### Finding the biaxial strain in the (001) plane that gives Mg2ZnCdO4 (Pm) the wanted mean nearest-neighbour distance

Which biaxial strain in the (001) plane gives Mg2ZnCdO4 (Pm) a mean nearest-neighbour distance of 1.9804 Å, within 0.0010 Å? Calculations with PBEsol in VASP settle this. Only -2, -1, 0, +1 and +2 % are available as settings for the runs.

Starting at 0 %, we obtain 1.9914 Å. So far the result is too high. We know that stretching a crystal usually moves its atoms apart, so the next run uses -1 % and gives 1.9859 Å.

Fitting a straight line to the last two runs puts the target near -2.0 %. We take -2 %, the closest setting, which yields 1.9810 Å. This lies within the tolerance, so the search stops here after three runs.